Calculations with PBE in CP2K 2026.2 determine the thickness of a film with (0001) faces at which the minimum direct gap of SiO2 (P3_221) comes to 3.58 eV, within 0.01 eV. Runs can be performed at 7.4, 11, 14.7 and 18.4 Å and at no other setting.

First run: 18.4 Å, with 3.67 eV.

The first run used an extreme setting and gave a value that is too high, which leaves settings on one side only. The next is 11 Å, giving 3.59 eV. This meets the target within the tolerance, and no further runs are needed.